**Finding the thickness of a film with (11-20) faces that sets the band gap of ZrSiC2 (R3m)**

The band gap of ZrSiC2 (R3m) should come to 0.680 eV, give or take 0.008 eV. We vary the thickness of a film with (11-20) faces and compute the band gap with PBEsol in SIESTA 5.4.2. The structures were relaxed beforehand with PBE. We can only run the calculations at 5, 6.6, 8.3 and 9.9 Å.

Starting at 9.9 Å yields 0.736 eV. The first run used an end setting and gave a value that was too high. Only settings on one side remain. The next is 6.6 Å, which gives 0.676 eV. That is close enough to 0.680 eV. The search stops after two runs.